Calculations with HSE06 in the unnamed code are used to find out which strain along [110] under uniaxial stress brings the minimum direct gap of PbTe (rock salt) to 1.094 eV, to within 0.004 eV. It should be kept in mind that runs are possible only at 0, +1.5, +3 and +4.5 %.

At +3 %, the first calculation gives 1.144 eV. The result lies above the target, but with only one run it is not clear which way to move. A second run at +4.5 % gives 1.094 eV. This result is close enough to the target of 1.094 eV, and the search stops after two runs.